### Tuning the mean nearest-neighbour distance of TiTa6 (R-3) through the biaxial strain in the (0001) plane

The aim is to find the biaxial strain in the (0001) plane at which the mean nearest-neighbour distance of TiTa6 (R-3) equals 2.7574 Å to within 0.0030 Å. I use PBEsol calculations carried out with VASP 6.6.1. Calculations were feasible at 0, +0.75, +1.5 and +2.25 % and at no other setting.

I start at +1.5 % and obtain 2.7749 Å. This is too high, and a single run does not show which direction to take, so I run a second calculation at +0.75 %. It gives 2.7966 Å. Following a straight line through the last two runs, the target should lie near +2.10 %. The nearest available setting, +2.25 %, gives 2.7553 Å. The result agrees with 2.7574 Å within the tolerance, which concluded the search. In total I made three runs.